### Which of the crystals of space group R3m that contain selenium has the wanted minimum direct gap?

Which of 10 crystals of space group R3m that contain selenium has a minimum direct gap of 1.29 eV, to within 0.04 eV? We calculate the minimum direct gap for one candidate at a time, using HSE06 in VASP. We start from structures that had already been relaxed with r2SCAN+D3(BJ).

We begin with the mean atomic mass, already known for each candidate and collected in the table.

| candidate | mean atomic mass (u) |
|---|---|
| In2SeS | 85.2 |
| GaInSeS | 73.9 |
| GaInSe2 | 85.6 |
| InSbTe2Se | 114.2 |
| GaInTeSe | 97.8 |
| WMo3Se4S4 | 76.3 |
| ZnHgSe2 | 106.0 |
| HgSnSe2 | 119.3 |
| Sb2TeSeS | 96.4 |
| Sb2TeSe2 | 105.8 |

For crystals of space group R3m that contain selenium, earlier results indicate that mean atomic mass and minimum direct gap mostly run against each other. A higher mean atomic mass tends to mean a smaller value of minimum direct gap, and we let this steer the search.

1. Beginning with ZnHgSe2, we find 0.77 eV.
2. Since the result is too low, we choose GaInSe2, whose mean atomic mass of 85.6 u is lower. The calculation gives 1.27 eV.

We have therefore found the crystal we were looking for, after two runs in total.